## Value of the biaxial strain in the (001) plane for a chosen strain normal to the plane in Si3Ge3N8 (Pm)

Which biaxial strain in the (001) plane gives Si3Ge3N8 (Pm) a strain normal to the plane of -1.21 %, within 0.20 %? Runs with PBE in VASP settle the question. Calculations are available only at the following settings: -2.4, -1.2, +1.2 and +2.4 %.

A first run is made at -1.2 %. It gives 0.88 %. The result is too high, and because a crystal that is stretched in a plane usually gets thinner across it, the next setting is +2.4 %. It yields -1.75 %. A straight line through the two latest runs gives about +1.7 %. Rounded to the nearest setting, +1.2 %, the run yields -0.88 %. The search ends without a setting that meets the target. The settings +1.2 % and +2.4 % are adjacent, and their results enclose -1.21 %, yet both lie outside the tolerance. Of the two, +1.2 % comes closest with -0.88 %. Interpolating linearly gives about +1.7 %.